Screening of crystals of three elements for a chosen minimum direct gap

This search covers 11 crystals of three elements. It looks for a minimum direct gap of 2.857 eV, within 0.080 eV. Each run is a PBE+U calculation in VASP for a single candidate.

The following table gives each candidate with its mean atomic mass, known beforehand.

| candidate | structure | mean atomic mass (u) |
|---|---|---|
| NbFeSb | half-Heusler | 90.2 |
| HfPbO3 | cubic perovskite | 86.7 |
| Zn4TeSe3 | R3m | 78.3 |
| Li6ZnS4 | P6_3mc | 21.4 |
| Ce3ZrO8 | P4/mmm | 53.3 |
| SnPbO3 | cubic perovskite | 74.8 |
| ZrZnO3 | R3c | 40.9 |
| ZrFeO3 | R3c | 39.0 |
| VFeSb | half-Heusler | 76.2 |
| TiMnO3 | R-3 | 30.2 |
| MnSnO3 | R-3 | 44.3 |

Earlier results cover crystals of three elements. Within this group, the minimum direct gap is mostly smaller when the mean atomic mass is higher. This trend guides the next choice.

1. First, Ce3ZrO8 is tried. Its minimum direct gap is 2.232 eV.
2. Too low. The next pick is ZrFeO3, whose mean atomic mass is lower, at 39.0 u. It gives 2.913 eV.

The condition is fulfilled by this crystal. No further candidates are examined.